A crystal of the required Debye temperature among crystals that contain nickel

The target was a Debye temperature of 339 K, with a tolerance of 10 K, and the candidates were 10 crystals that contain nickel. Each run used PET-OMat-S in UPET 0.3.1 and covered a single candidate.

The table below lists the volume per atom of each candidate, taken from earlier calculations.

| candidate | volume per atom (Å³) |
|---|---|
| CrFeNiPt (P4mm) | 12.62 |
| NiRhPb4 (I422) | 22.59 |
| TiNiW2Ge8 (Pm) | 16.31 |
| FeCoNi (Pmm2) | 11.06 |
| MnFeCoNi9 (Amm2) | 11.05 |
| Ni3RuSi8 (Pm-3m) | 13.76 |
| NiPt3As8 (R-3) | 18.00 |
| NiF2 (rutile) | 11.51 |
| Ta2Ni5Pd5 (Pmmm) | 13.77 |
| In3NiAg (P3m1) | 20.61 |

Earlier data on crystals that contain nickel showed a larger volume per atom mostly paired with a lower Debye temperature. The next candidate was chosen with this in mind.

For the first candidate, Ta2Ni5Pd5, the calculation gave 358 K. The last value exceeded the target, so TiNiW2Ge8, with its larger volume per atom of 16.31 Å³, was calculated next, giving 357 K. Since the last result was too high, a candidate with a larger volume per atom was taken. For NiPt3As8 (18.00 Å³), 341 K was obtained. With the value inside the tolerance around the target of 339 K, this crystal was the answer, found after three runs.